The task is to determine the strain along [001] under uniaxial stress that brings the band gap of ZrHf3O8 (I-42m) to 4.43 eV within 0.01 eV. All runs use PBEsol in VASP 6.6.1. The set of permitted settings is -2, -1, 0, +1 and +2 %. Runs outside this set are not possible.

At -1 %, the first result is 4.28 eV.

With the value too low and no direction yet known, the next setting is 0 %. Result: 4.39 eV.

The result moved toward the target but did not reach it, so the search continues to +2 %, which gives 4.45 eV.

From a straight line through the two latest results, the target falls at roughly +1.3 %. The closest available setting is +1 %. It yields 4.43 eV.

This satisfies the tolerance, so no further runs are needed. Total: four runs.